Finding the number of layers that gives BeSnS2 (Cm) a chosen minimum direct gap

We want to know at which number of layers the minimum direct gap of BeSnS2 (Cm) reaches 3.240 eV, within 0.040 eV. We answer this with r2SCAN+D3(BJ) calculations in VASP. The crystal structures used here had been relaxed beforehand with PBE+D3(BJ). Runs are available at 1, 2, 3 and 4 layers and at no other settings.

The first run, at 2 layers, gives 2.858 eV.

The result is too low, but a single run says nothing about which way to go. A second run at 1 layer gives 3.248 eV. With this result inside the tolerance, we stop after two runs.